We want the pressure at which HfTi2MoN4 (P3m1) has a lattice parameter a of 2.927 Å, within 0.001 Å. The calculations for this are done with PBEsol in VASP. We can only run the calculations at the following settings: 0, 1.5, 3, 4.5 and 6 GPa. Values in between are not available.

The calculation at 6 GPa comes first and gives 2.923 Å. The current result is too low. We can use what we know, namely that pressure usually shortens the lattice parameters, to pick 3 GPa as the next setting. It gives 2.932 Å. The linear estimate from the last two runs is about 4.7 GPa. The closest setting we can use is 4.5 GPa, which gives 2.927 Å. Good, that lies within the tolerance of the target value. The search ends here.